### Adjusting the biaxial strain in its plane to set the ionisation energy of BiSbTe3 (single layer)

At which biaxial strain in its plane does the ionisation energy of BiSbTe3 (single layer) reach 5.32 eV, within 0.03 eV? Calculations with PBEsol in VASP answer this. Only a discrete set of settings can be examined here, namely -3, -1.5, 0, +1.5 and +3 %.

Starting at 0 %, we find 5.10 eV. Since the value is too low and a single run gives no direction, a further run follows at -1.5 %. It gives 4.97 eV. A straight line through the last two runs reaches the target at about +2.5 %. The nearest setting available is +3 %, which gives 5.30 eV. The result meets the target of 5.32 eV within the tolerance, which ends the search after three runs.

The following table summarizes the runs just described, listed in the order in which they were made.

| strain (%) | ionisation energy (eV) |
|---|---|
| 0 | 5.10 |
| -1.5 | 4.97 |
| 3 | 5.30 |